**Which strain along [0001] under uniaxial stress gives Hf4TiC2N3 (R3m) the volume per atom we want?**

Using r2SCAN in VASP, I look for the strain along [0001] under uniaxial stress at which the volume per atom of Hf4TiC2N3 (R3m) equals 11.618 Å³, within 0.010 Å³. I can only run the calculations at -1.5, -0.75, 0, +0.75 and +1.5 %, so the answer must be picked from these settings.

The first calculation is at -0.75 %. It gives 11.472 Å³. With the value too low, I look at what we know: stretching a crystal usually gives it more volume. This points me to 0 %, and that run gives 11.523 Å³.

According to a linear estimate from the last two runs, about +1.40 % should hit the target. The nearest available choice is +1.5 %. It yields 11.623 Å³. That is close enough to 11.618 Å³, and the search ends.